We search among 12 crystals of space group Cm that contain oxygen for one with a density of 4.3 g/cm³ within 0.1 g/cm³, computing one candidate after the other with PBE in VASP 6.6.1. The mean atomic mass is known beforehand for every candidate, as the table shows.

| candidate | mean atomic mass (u) |
|---|---|
| Hf4SN4O | 81.80 |
| Ti2BiSbO6 | 52.25 |
| HfSnSO3 | 62.88 |
| LaNb2AlO8 | 39.97 |
| Mg3Zn2CdO6 | 34.34 |
| Zn5CdO6 | 44.61 |
| Y2TaPO8 | 43.14 |
| Mg2ZnCdCu2O6 | 37.46 |
| Mg2Zn2CdO5 | 37.18 |
| Zn2AlGa2InO8 | 38.57 |
| HfTi2GeO8 | 39.57 |
| Sc3Zn2InO8 | 36.32 |

To choose candidates, we use a trend from earlier results: among crystals of space group Cm that contain oxygen, a higher mean atomic mass mostly comes with a higher density. We start with Zn2AlGa2InO8, which gives 5.7 g/cm³. We need a lower mean atomic mass and take Sc3Zn2InO8, with 36.32 u. It returns 4.7 g/cm³. The value lies above the target, so the next candidate has a lower mean atomic mass: Mg3Zn2CdO6 at 34.34 u, giving 4.4 g/cm³. That matches the target 4.3 g/cm³ within the tolerance, and the search stops at this crystal after three runs.